Which of 12 crystals of space group C2/m that contain oxygen reaches a shear modulus of 24.8 GPa? A deviation of up to 3.0 GPa is accepted. The candidates are calculated one after the other, using MACE-MPA-0 in MACE 0.3.16.

Input data: the formation energy of each candidate, from earlier calculations.

```
candidate      formation energy (eV/atom)
Ba2LaTaO6                           -3.25
TiRuSb2O6                           -1.50
Zn2BeHg2O5                          -1.06
HfRuSn2O6                           -1.86
Y4HfTi2SnO14                        -3.35
TiSiSn2O8                           -2.32
CuSnO3                              -1.26
Mg9ZnCd2O12                         -2.40
Li4MgCdO4                           -1.85
AlGaCu2O4                           -1.82
Mg8ZnCdO10                          -2.50
HfSi2Ge4SnO16                       -2.20
```

Earlier results cover crystals of space group C2/m that contain oxygen. Within this group, the shear modulus is mostly lower when the formation energy is higher. This trend guides the next choice.

The search starts with Y4HfTi2SnO14. The calculated shear modulus is 98.6 GPa. The last result is too high. A crystal with a higher formation energy is next. This is AlGaCu2O4, with a formation energy of -1.82 eV/atom. It gives 62.9 GPa. Since the value is too high, Zn2BeHg2O5 follows. Its formation energy of -1.06 eV/atom is higher. The calculation gives 26.7 GPa. Its value meets the target of 24.8 GPa within the tolerance. The search stops with this crystal.